Minimum direct gap among crystals of three elements

This entry seeks, among 10 crystals of three elements, one with a minimum direct gap of 2.453 eV, within 0.200 eV. The minimum direct gap is calculated for one candidate at a time with revPBE in Quantum ESPRESSO. Structural relaxation preceded these calculations and was done with r2SCAN. Each candidate's mean atomic mass, known beforehand, is given in the following table.

| candidate | mean atomic mass (u) |
|---|---|
| ScNbO4 (P-4m2) | 33.64 |
| Ag2PbO2 (C2/c) | 90.99 |
| SnSiO4 (F-43m) | 35.13 |
| Na2PbO2 (C2/c) | 57.04 |
| Na2CO3 (C2/m) | 17.66 |
| TiP2S6 (Fdd2) | 33.58 |
| Cu2PbO2 (C2/c) | 73.26 |
| Pb6SeS5 (C2/m) | 123.54 |
| HfP2S6 (Fdd2) | 48.09 |
| ZrSiO4 (F-43m) | 30.55 |

For crystals of three elements, earlier results show that the minimum direct gap is mostly smaller where the mean atomic mass is higher. This rule guides which candidate comes next.

The first candidate is Ag2PbO2, with a minimum direct gap of 1.641 eV.

Since the result falls short of the target, Cu2PbO2 follows, its mean atomic mass being lower at 73.26 u. The result is 0.830 eV.

Against expectation, the result for Cu2PbO2 moves away from the target, so mean atomic mass is not the only influence. With the result too low, SnSiO4 is chosen for its lower mean atomic mass of 35.13 u. It returns 3.144 eV.

Joining the two latest results by a straight line points to a mean atomic mass of roughly 46.52 u. HfP2S6, with 48.09 u, is nearest among those left and yields 2.482 eV.

This is the crystal the search was looking for, found after four runs.